Goal: a volume per atom of 20.885 Å³, within 0.700 Å³. Candidates: 11 crystals that contain lithium. Method: PET-OMat-S in UPET, one candidate per run.

The table below gives the mean atomic mass of all candidates. These values are known beforehand.

| candidate | mean atomic mass (u) |
|---|---|
| LiFeC2O6 (R32) | 18.3 |
| LiMgSb (P4/nmm) | 51.0 |
| Li3AgPCl (R3m) | 32.5 |
| Li2Ag2Sn2Sb3As (Fmm2) | 90.7 |
| LiTi2S4 (spinel) | 33.0 |
| LiZr2S4 (C2/m) | 45.4 |
| Li5AlAgSn (R3m) | 36.0 |
| Li4YNbN4 (P2/m) | 26.6 |
| Li2CdGeTe4 (I-42m) | 88.7 |
| Li2MgSiGe2 (R3m) | 35.3 |
| Li2Sb2Se3S (Pm) | 65.8 |

For crystals that contain lithium, a higher mean atomic mass mostly means a larger volume per atom. We use this to choose the next candidate.

The search begins with Li4YNbN4, which gives 10.459 Å³. Too low. We move to a higher mean atomic mass and pick LiMgSb, whose mean atomic mass is 51.0 u. This gives 21.599 Å³. From a straight line through the two most recent points, a mean atomic mass of about 49.4 u is expected to meet the target. Among those left, LiZr2S4 (45.4 u) is nearest, and its result is 20.608 Å³. This crystal meets the target of 20.885 Å³. The search ends after three runs.